Target: an in-plane stress of -6.435 GPa for AlInCO (P3m1), within 0.600 GPa. Setting varied: biaxial strain in the (0001) plane. Each run is calculated with PET-OMAD-S in UPET. Only the settings -2.4, -1.2, +1.2 and +2.4 % are supported for runs.

The initial run is made at +2.4 % and gives 4.720 GPa. The result is too high, and because more stretching needs more tensile stress, the search moves to -1.2 %. This run gives -3.071 GPa. From the last two runs, a linear estimate places the target at about -2.8 %. At -2.4 %, the nearest setting available, the result is -6.620 GPa. The target of -6.435 GPa is met within the tolerance after three runs.

The complete sequence of runs, as performed, is given in the table that follows.

| strain (%) | in-plane stress (GPa) |
|---|---|
| 2.4 | 4.720 |
| -1.2 | -3.071 |
| -2.4 | -6.620 |